The band gap of Al2O3 (R-3c) was calculated with VASP at the r2SCAN level for several values of the pressure, until a value of 7.117 eV was reached within 0.010 eV. All calculations were performed on geometries previously relaxed with PBEsol. Only the settings 0, 1.5, 3, 4.5 and 6 GPa could be sampled in the calculations.

The first calculation, performed at 0 GPa, yielded 7.039 eV. The first run was performed at an end of the range of settings and fell short of the target. The remaining candidates therefore lay on one side only, and the calculation was repeated with 1.5 GPa, giving 7.115 eV. This result agrees with the target within the tolerance, so that no further runs were required.